This search concerns W3MoS8 (P-6m2): which biaxial strain in the (0001) plane gives an effective hole mass of 0.584 mₑ, within 0.007 mₑ? Each run is a PBE+D3(BJ) calculation in VASP. The settings available for the runs are -1.2, 0, +1.2 and +2.4 %, and no others.

We start at -1.2 % and get 0.724 mₑ. The value from the first run, made at the extreme setting, is too high. With only one direction left, we take +1.2 % next. The result is 0.629 mₑ.

From the last two runs, a linear estimate points to +2.3 %. Rounding to the nearest available setting, we run at +2.4 % and obtain 0.586 mₑ. This is close enough to 0.584 mₑ: 0.586 mₑ at +2.4 %, found in three runs.